Sought among 8 gallium-doped crystals: a maximum gap near the Fermi level of 3.39 eV, within 0.20 eV. Candidates are calculated one at a time with r2SCAN in VASP 6.6.1. Each candidate's change in volume per atom is already known from earlier calculations:

| candidate | crystal structure | defect | change in volume (%) |
|---|---|---|---|
| Pb5Se4S | R-3m | Ga-doped, cell of 30 atoms | −2.040 |
| Pb3O4 | Pbam | Ga-doped, cell of 28 atoms | 2.371 |
| SiN2 | Pa-3 | Ga-doped, cell of 24 atoms | 2.932 |
| MgSiO3 | Cmcm | Ga-doped, cell of 30 atoms | 3.122 |
| ZnHgS2 | P3m1 | Ga-doped, cell of 36 atoms | 1.169 |
| GeSiC2 | P-4m2 | Ga-doped, cell of 32 atoms | 0.327 |
| TiSiC2 | P6_3mc | Ga-doped, cell of 32 atoms | 0.875 |
| CaCN2 | R-3m | Ga-doped, cell of 32 atoms | 2.890 |

Among gallium-doped crystals, those with a larger change in volume per atom have mostly had a larger maximum gap near the Fermi level in earlier results, which guides the search. For Ga-doped Pb5Se4S, the first candidate, maximum gap near the Fermi level is 0.35 eV. Since the target is undershot, the next candidate is Ga-doped TiSiC2, whose change in volume per atom is larger at 0.875 %, and it returns 1.22 eV. Since the result falls short, the next pick has a larger change in volume per atom: Ga-doped CaCN2 at 2.890 %, yielding 3.39 eV. This crystal is the one looked for, and the search ends here.